The strain along [100] under uniaxial stress at which the density of ZrTi3Nb2N6 (P4/mmm) reaches 6.659 g/cm³, within 0.007 g/cm³, was determined from PET-MAD-S 1.6 calculations performed with UPET. Runs can be performed only at the settings 0, +1.5, +3 and +4.5 %, and no intermediate values are accessible.

A first run at 0 % gave 6.674 g/cm³. The value obtained so far was too high. Since stretching a crystal usually lowers its density, the search moved to +1.5 %, which gave 6.639 g/cm³. No setting was found that meets the tolerance. The results for 0 % and +1.5 %, two neighbouring settings, lie on either side of 6.659 g/cm³. With 6.674 g/cm³, 0 % comes closest. Interpolating linearly between the two results gives an estimate of about +0.6 %.